The task is to find, among 11 crystals that contain carbon, a crystal with a Young's modulus of 181.1 GPa, to within 10.0 GPa. Each candidate is calculated separately with PBE in the unnamed plane-wave code. For every candidate, the formation energy is already known from earlier calculations. Here they are.

| candidate | structure | formation energy (eV/atom) |
|---|---|---|
| MoSiC2 | P3m1 | 0.25 |
| Nb3CN2 | C2/m | -0.88 |
| TaSiC2 | P-4m2 | 0.17 |
| TiNbAlC | P6_3mc | -0.69 |
| HgSnCO | R3m | 0.13 |
| Zr3Ta2C5 | R-3m | -0.86 |
| Hf2SiC | P4/mmm | -0.38 |
| HfSiC2 | P6_3mc | -0.08 |
| In2CN | R-3m | 0.92 |
| Ag4GeCS6 | Cm | -0.02 |
| TiSiC2 | P-4m2 | -0.07 |

For crystals that contain carbon, earlier results suggest a pattern. Where the formation energy is higher, the Young's modulus is mostly lower. We let this guide the search.

We begin with MoSiC2. Its Young's modulus comes out as 262.7 GPa. The value is above the target. We therefore choose In2CN, which has a higher formation energy of 0.92 eV/atom, and obtain 182.9 GPa. We stop at In2CN. Its value of 182.9 GPa meets the target of 181.1 GPa, after two runs in total.